The task is to find the biaxial strain in the (0001) plane at which BN (P6_3/mmc) has a volume per atom of 8.6 Å³, within 0.1 Å³. The runs use rVV10 in the unnamed code. The set of possible settings is fixed. It consists of -2.4, -1.2, 0, +1.2 and +2.4 %.

The first run is at −1.2 %. It gives 8.9 Å³. Because stretching a crystal usually gives it more volume and the current value is too high, the next setting to try is −2.4 %. This yields 8.7 Å³. This lies within the tolerance. The search ends.